Calculations with VASP, using PBEsol, are employed to determine the biaxial strain in the (0001) plane at which the minimum direct gap of LiAlSn2O6 (R3) equals 2.489 eV to within 0.020 eV. Calculations are, however, available only at -1.2, 0, +1.2 and +2.4 %, so the answer must be drawn from these settings alone.

At 0 %, the calculation yields 2.657 eV. This is too high, and a single run does not show in which direction to proceed, so a second run is made at +2.4 %. It gives 2.298 eV.

Taking the last two results to lie on a straight line gives an estimate of about +1.1 %, and the run is made at the nearest available setting, +1.2 %. It gives 2.503 eV. The target of 2.489 eV is thereby met to within the tolerance, and the search stops here.